**Identification of a crystal with a specified lattice thermal conductivity at 300 K among crystals that contain magnesium**

Among 13 crystals that contain magnesium, a crystal with a lattice thermal conductivity at 300 K of 15.2 W/(m K) ± 2.0 W/(m K) is sought. Candidates are calculated one after another using VASP 6.6.1 at the PBEsol level.

Values of transverse speed of sound from earlier calculations are given for all candidates in the following table.

| candidate | structure | transverse speed of sound (km/s) |
|---|---|---|
| LiMgP | half-Heusler | 4.72 |
| MgO | rock salt | 5.96 |
| KMgF3 | cubic perovskite | 3.89 |
| Ca2MgS3 | P-3m1 | 3.97 |
| MgCdTe2 | I-42d | 1.62 |
| SrMg2Bi2 | P-3m1 | 2.00 |
| MgCdO2 | Pmmn | 3.40 |
| MgO | wurtzite | 3.81 |
| Mg4ZnO5 | I4/mmm | 5.15 |
| Mg3ZnO4 | R-3m | 4.83 |
| NaMgP | P4/nmm | 3.38 |
| MgAlInO4 | R3m | 3.72 |
| MgZnO2 | R-3m | 4.03 |

For crystals that contain magnesium, earlier results indicate that the lattice thermal conductivity at 300 K is mostly higher where the transverse speed of sound is higher. The candidates are chosen on this basis.

1. A first calculation for MgO (rock salt) gave a lattice thermal conductivity at 300 K of 56.4 W/(m K).
2. To bring the value down, the search moved to a lower transverse speed of sound: Ca2MgS3, with 3.97 km/s, gave 10.7 W/(m K).
3. A straight line through the last two results put the target at a transverse speed of sound of about 4.17 km/s. Of the remaining candidates, MgZnO2 came nearest (4.03 km/s) and gave 10.7 W/(m K).
4. Being below the target, the result points to a higher transverse speed of sound. For LiMgP (transverse speed of sound 4.72 km/s), the calculation gave 11.0 W/(m K).
5. To bring the value up, the next pick had a higher transverse speed of sound. It was Mg3ZnO4, whose transverse speed of sound was 4.83 km/s, and the result was 11.2 W/(m K).
6. As the last result is too low, Mg4ZnO5, with a higher transverse speed of sound (5.15 km/s), was calculated next and gave 20.1 W/(m K).

The search was ended without a match. On the basis of the results so far and the rule that guided the search, the wanted crystal is expected to have a transverse speed of sound between 4.83 km/s and 5.15 km/s, but none of the untried candidates falls in that range. The closest result was obtained for Mg3ZnO4, at 11.2 W/(m K).